## Share of Ru replaced by Au as a route to a target lattice parameter c in Ru (hcp)

At which share of Ru replaced by Au does the lattice parameter c of Ru (hcp) reach 4.319 Å, within 0.001 Å? Calculations with SevenNet-l3i5 in SevenNet 0.13.0 answer this. The available settings are 0, 2.78, 4.17 and 6.25 %, and no others can be run.

At 4.17 %, the first value is 4.331 Å. Too high so far. To learn the direction, a second run is made at 0 %, giving 4.307 Å. By a linear estimate from the last two runs, the target lies at about 2.1 %. The next run uses the nearest setting, 2.78 %, and gives 4.319 Å. This is within the tolerance, and the search ends after three runs.